**Screening crystals that contain indium by band gap**

Target: a band gap of 2.05 eV, within 0.08 eV. Candidates: 14 crystals that contain indium. Each is calculated in turn with PW91, using FLEUR MaX-R8.1. The crystal structures were relaxed beforehand with PBEsol.

Known beforehand is the mean atomic mass of every candidate:

```
candidate	structure	mean atomic mass (u)
ScAl2InN4	P4mm	33.7
InP	wurtzite	72.9
Sc2Al2InN5	Immm	32.9
Sc4InN5	C2/m	36.5
In2Fe3Mo3	R-3m	85.6
InBN2	P3m1	38.4
InAlN2	R-3m	42.5
Ga3InAs2P2	Pm	67.0
In3AgAu2	R3m	141.0
InCo	CsCl type	86.9
Ga2InAs3	P3m1	79.8
KIn3	Fm-3m	95.9
Zn4InAs3	P4/mmm	75.1
Al10GaInN12	C2/m	25.9
```

Earlier results for crystals that contain indium show that those with a higher mean atomic mass mostly have a smaller band gap. This guides the choice.

Ga2InAs3 is calculated first and gives 0.00 eV.

To raise the result, the next crystal has a lower mean atomic mass: Al10GaInN12, 25.9 u, giving 3.47 eV.

A straight line through the last two results puts the target at a mean atomic mass of about 48.0 u. Of those left, InAlN2 (42.5 u) is nearest and gives 2.00 eV.

This is the crystal sought, and the search stops here after three runs.